The question is at which share of Ti replaced by Zr the lattice parameter a of TiSi (Cmmm) reaches 3.6031 Å, within 0.0030 Å. We answer it with LDA calculations in VASP. Only 0, 6.25, 12.5 and 25 % are possible settings for a run here.

At 0 % the result is 3.5785 Å.

The first run used a setting at the end of the range. Its result was too low. Only settings on one side remain. The next run uses 6.25 %. It gives 3.6038 Å.

That lands within the tolerance around the target 3.6031 Å, and we stop.